Target: a bulk modulus of 299.37 GPa ± 9.00 GPa, sought among 11 crystals that contain boron. Each candidate is a separate PET-OMat-S calculation in UPET.

Earlier calculations give the following values of formation energy for the candidates:

```
candidate          formation energy (eV/atom)
InAg2BSe4 (I-4)                       −0.2414
CoNiB2 (Pmn2_1)                       −0.3121
Fe2WB4 (Immm)                         −0.3383
BAs (zinc blende)                     −0.0050
Zr2BC (R-3m)                          −0.6598
AlInBSb3 (Cc)                          0.1590
GaInBN3 (Imm2)                        −0.1356
CoPdB2 (I-4m2)                        −0.1229
Al2GaBSb2As2 (Cm)                     −0.0662
Pt2B (Pnnm)                           −0.2555
CoNiB (Aem2)                          −0.2484
```

Earlier work on crystals that contain boron suggests that their formation energies and bulk moduli mostly move in opposite directions, a higher formation energy going with a lower bulk modulus. That guided the selection here.

The first candidate is GaInBN3, with a bulk modulus of 189.93 GPa. The value is below the target, so Fe2WB4 is chosen for its lower formation energy of −0.3383 eV/atom. Its result is 294.11 GPa. The search ends with this crystal, whose result is within the tolerance.